Films with (110) faces screened for a wanted work function

Among 12 films with (110) faces, we looked for a work function of 2.456 eV, within 0.070 eV. The work function was computed with PBEsol in GPAW for one candidate at a time. For each candidate, the mean nearest-neighbour distance is known from earlier calculations, as shown in the following table.

```
candidate        crystal structure                     film  mean nearest-neighbour distance (Å)
ZrSiGe(110)                   F222                    4.4 Å                                2.541
Co3Pd(110)                    Pmmm                    8.3 Å                                2.413
Al2GaPt3(110)                    –  13 Å, Ga at the surface                                2.593
MoSiGe(110)                   I4mm                   11.5 Å                                2.567
LiPb(110)                CsCl type                    5.0 Å                                3.018
Fe3Si(110)                   Fm-3m                    7.8 Å                                2.394
ScP(110)                 rock salt                    9.3 Å                                2.584
Ti3CrFe2(110)                    –  12 Å, Cr at the surface                                2.522
NiRu2Si2Ge(110)             P4/mmm                    4.2 Å                                2.436
NaPb(110)                   P4/mmm                    7.1 Å                                3.290
ScTaGe4(110)                  F222                    4.4 Å                                2.668
CsBa2(110)                       –   8 Å, Ba at the surface                                4.535
```

For films with (110) faces, earlier results show that the work function is mostly smaller where the mean nearest-neighbour distance is larger. The search made use of this. For ScTaGe4(110), the first candidate, the work function is 3.950 eV. The result exceeds the target. LiPb(110), with its larger mean nearest-neighbour distance of 3.018 Å, gives 3.400 eV. The value is too high. The next candidate, NaPb(110), has a larger mean nearest-neighbour distance of 3.290 Å and gives 3.176 eV. To lower the result, we chose CsBa2(110), whose mean nearest-neighbour distance is larger (4.535 Å). This gives 2.457 eV. This is the crystal that was sought.